**Finding the biaxial strain in the (001) plane that gives HfTi2GeO8 (Pmm2) a chosen band gap**

For HfTi2GeO8 (Pmm2), the band gap should reach 2.96 eV, give or take 0.03 eV. The setting varied is the biaxial strain in the (001) plane, and each run uses SCAN in VASP. All calculations start from structures that had already been relaxed with r2SCAN+rVV10. Runs are available only at the following settings: -3, -2, -1 and 0 %.

The search starts at −3 %, which gives 3.39 eV. A first run at the edge of the range gave too high a value. There is nothing further out to try, so the search moves inward to −1 %, which yields 2.96 eV. At −1 % the value is 2.96 eV, which meets the target of 2.96 eV. This took two runs in all.